The longitudinal speed of sound of 14 crystals of space group Cm that contain oxygen is calculated one candidate after another with MACE-MPA-0+D3(BJ) in MACE, until one is within 0.100 km/s of 7.244 km/s.

For each candidate, the volume per atom is already known from earlier calculations and is shown in the table.

| candidate | volume per atom (Å³) |
|---|---|
| Zr3Hf3SN6O2 | 12.6 |
| Ba2SrTi3O9 | 12.8 |
| Zr3HfO8 | 15.0 |
| ScTaNbAlO8 | 13.0 |
| TaNb3N4O4 | 13.9 |
| Zr5HfN6O3 | 12.2 |
| Ba2Zr3HfSn2O12 | 15.0 |
| TaNbAl2O8 | 12.1 |
| HfGeN2O | 15.4 |
| In2SiGeO7 | 12.7 |
| Mg4ZnCdO6 | 12.6 |
| LaLu5ScAlO12 | 13.0 |
| ZrSi2Ge4SnO16 | 9.9 |
| ScAlO3 | 10.5 |

For crystals of space group Cm that contain oxygen, earlier results indicate that the longitudinal speed of sound is mostly lower when the volume per atom is larger. This rule guided the next choice.

1. Starting with LaLu5ScAlO12, the calculated longitudinal speed of sound is 5.045 km/s.
2. The value is under the target. Next is ZrSi2Ge4SnO16, whose volume per atom is smaller, at 9.9 Å³. The result is 8.257 km/s.
3. A straight line through the last two results puts the target at a volume per atom of about 10.9 Å³. Of the crystals left, ScAlO3 comes nearest, at 10.5 Å³, and gives 7.940 km/s.
4. From the last two results, a linear estimate gives roughly 11.8 Å³ for the volume per atom. The candidate left that comes nearest is TaNbAl2O8 (12.1 Å³). It gives 7.197 km/s.

The result matches the target of 7.244 km/s, so this is the crystal sought. The search took four runs.